**Finding the biaxial strain in the (100) plane that gives KNaMg2As2 (P4mm) its wanted mean nearest-neighbour distance**

This search asks at which biaxial strain in the (100) plane KNaMg2As2 (P4mm) reaches a mean nearest-neighbour distance of 2.886 Å, within 0.003 Å. Quantum ESPRESSO 7.5 with PBEsol supplies the values. The available runs use -1.5, 0, +1.5 and +3 %, and nothing lies in between.

Starting at +1.5 %, we find 2.900 Å. The current result is too high. Since stretching a crystal usually moves its atoms apart, the next run moves to 0 %, which gives 2.886 Å. With 2.886 Å at 0 %, the result lies close enough to 2.886 Å, and the search ends after two runs.